The question addressed is which of 13 crystals of space group Pm-3m that contain carbon has a shear modulus of 60 GPa, within 5 GPa. The shear modulus is calculated one candidate at a time with MACE-MPA-0 in MACE.

The formation energy of each candidate, as known from earlier calculations, is listed in the following table.

| candidate | formation energy (eV/atom) |
|---|---|
| Nb4CN3 | -0.81 |
| Zr4C3N | -1.13 |
| Cu3HgC | 0.44 |
| Sc4CN3 | -1.49 |
| Ti3AuC | -0.61 |
| V3WC4 | -0.31 |
| Fe4C | 0.07 |
| Sc4C3N | -0.59 |
| Hf3TaC4 | -0.95 |
| Ni3HgC | 0.13 |
| CdNi3C | 0.03 |
| ScCo3C | -0.28 |
| Ta4Si3C | 0.02 |

In choosing candidates, use is made of earlier results for crystals of space group Pm-3m that contain carbon, in which a lower shear modulus was mostly found where the formation energy was higher.

A first calculation was made for Cu3HgC, giving 32 GPa. Since the result was too low, Fe4C was chosen next for its lower formation energy of 0.07 eV/atom. A value of 104 GPa was obtained. The linear estimate based on the last two results is a formation energy of about 0.30 eV/atom. Since Ni3HgC, with 0.13 eV/atom, comes nearest among the remaining candidates, it was chosen, and 63 GPa was found. This is the crystal that was looked for, and no further candidates are examined. In total, three runs were required.